Calculations with LDA, performed with VASP, are used to establish at which thickness of a film with (100) faces the mean nearest-neighbour distance of WP (Pnma) comes to 2.418 Å within 0.001 Å. The settings open to calculation are restricted to 5.7, 8.5, 11.4 and 14.2 Å.

At 8.5 Å, the first run yields 2.425 Å. The result lies above the target, and one run does not indicate the direction of change. A second run is therefore made at 5.7 Å, giving 2.418 Å. With this result the target of 2.418 Å is reached within the tolerance, and the search is ended.